**Reaching a set uniaxial stress in TaNb3C2N2 (Cm) by changing the strain along [010] under uniaxial stress**

The question is at which strain along [010] under uniaxial stress the uniaxial stress of TaNb3C2N2 (Cm) reaches 2.5 GPa, within 0.3 GPa. We answer it with LDA calculations in VASP. Any run has to use one of -2, -1, +1 and +2 %. Settings in between are not available.

The first run, at −2 %, gives −2.9 GPa. The current value is too low, and more stretching needs more tensile stress. So the next run uses −1 %. The result is −1.5 GPa.

From the last two runs, a straight line gives about +1.9 %. Closest available is +2 %, which gives 2.3 GPa. That lands within the tolerance around the target 2.5 GPa, and we stop.